### Identifying, among crystals that contain zinc, a crystal with a specified minimum direct gap

Which of 8 crystals that contain zinc has a minimum direct gap of 1.50 eV, to within 0.05 eV? To answer this, the minimum direct gap is calculated with AM05 in VASP for one candidate at a time. The structures used here are those obtained from a previous relaxation with PBE. Each candidate is listed below with its mean atomic mass, which does not need to be calculated.

\begin{tabular}{lrr}
\hline
candidate & structure & mean atomic mass (u) \\
\hline
ZnTe & zinc blende & 96.49 \\
KZnF3 & cubic perovskite & 32.29 \\
Zn3CdSe2S2 & P3m1 & 66.33 \\
Zn4SeS3 & P3m1 & 54.58 \\
ZnCd3Se3S & Pm & 83.95 \\
YZnAsO & P4/nmm & 61.30 \\
Zn5CdO6 & Cm & 44.61 \\
ZnS & zinc blende & 48.72 \\
\hline
\end{tabular}

The choice is guided by a trend in earlier results for crystals that contain zinc: those with a higher mean atomic mass mostly show a smaller minimum direct gap.

1. The search begins with YZnAsO, whose minimum direct gap is calculated to be 1.16 eV.
2. Being too low, this value points to a crystal with a lower mean atomic mass. Zn4SeS3, with 54.58 u, is calculated next and gives 1.44 eV.
3. Drawing a straight line through the two most recent results, the target corresponds to a mean atomic mass of approximately 53.14 u. The closest remaining candidate is ZnS, at 48.72 u, which gives 2.02 eV.

The search concluded without a result after three runs. Taken together with the guiding criterion, the computed values indicate a mean atomic mass between 48.72 u and 54.58 u for the sought crystal, but no untried candidate lies within that range. Of the crystals studied, Zn4SeS3 came nearest, with 1.44 eV.